Which biaxial strain in the (111) plane brings the volume per atom of Cs2NaMoF6 (Fm-3m) to a set value

For Cs2NaMoF6 (Fm-3m), the volume per atom is to be brought to 18.5 Å³, within 0.1 Å³, by choosing the biaxial strain in the (111) plane. Calculations with PBE in the unnamed code at different settings settle the question. Calculations are available only at -2.4, -1.2, 0, +1.2 and +2.4 %, so the answer has to be chosen from among these settings.

We begin at 0 % and obtain 18.2 Å³. As the value we have is too low, we use the fact that stretching a crystal usually gives it more volume to decide where to go next. This points to +2.4 %, for which the calculation gives 18.8 Å³. On a straight line through the last two points, the target lies at about +1.2 %. The closest setting we can use is +1.2 %, and there the result is 18.5 Å³. This meets the target of 18.5 Å³ within the tolerance, which ends the search.